## Finding the strain along [110] under uniaxial stress that gives SrSnBi2 (I4/mmm) the wanted transverse strain

The aim is to find the strain along [110] under uniaxial stress at which SrSnBi2 (I4/mmm) reaches a transverse strain of 0.53 %, to within 0.05 %. We use PET-OMAD-S calculations, run in UPET. The settings we can compute are limited to -1.6, -0.8, +0.8 and +1.6 %.

The starting point is −0.8 %, with a result of 0.27 %.

With the value too low at this point, the physics helps: a crystal that is stretched in one direction usually shrinks across it. Following that, the next setting is −1.6 %, which gave 0.53 %. With that, the result is within the tolerance and the search is done.